# Matching a target density within crystals that contain manganese

Among 15 crystals that contain manganese, I searched for one with a density of 7.7 g/cm³, to within 0.2 g/cm³, calculating candidates one by one with PET-OMat-S in UPET 0.3.1.

I already have the mean atomic mass for all candidates, as follows.

```
candidate    structure  mean atomic mass (u)
MnAs              Pnma                 64.93
Na3MnPCO7       P2_1/m                 21.45
MnFe         CsCl type                 55.39
MnPBr           Pca2_1                 55.27
YMnSi           P4/nmm                 57.31
MnRuP2          P2_1/m                 54.49
MnZn         CsCl type                 60.16
TiMnSi2           P2_1                 39.74
SrMnO3          I4/mcm                 38.11
MnFeNi2P2       Pmn2_1                 48.35
MnFe3Co2        P4/mmm                 56.72
BaMnBiP         I4/mmm                108.06
YMn6Ge2Sn4      P6/mmm                 79.89
Mn4Sb3As         P-6m2                 82.49
NaLiMgMn3O8        R3m                 24.79
```

The choice is guided by earlier results for crystals that contain manganese, where a higher mean atomic mass has mostly come with a higher density.

My first calculation is for MnZn. The result is 7.3 g/cm³. Too low, so I move to a higher mean atomic mass and pick MnAs (64.93 u). The result is 7.6 g/cm³. This crystal meets the target within the tolerance, and I stopped after two runs.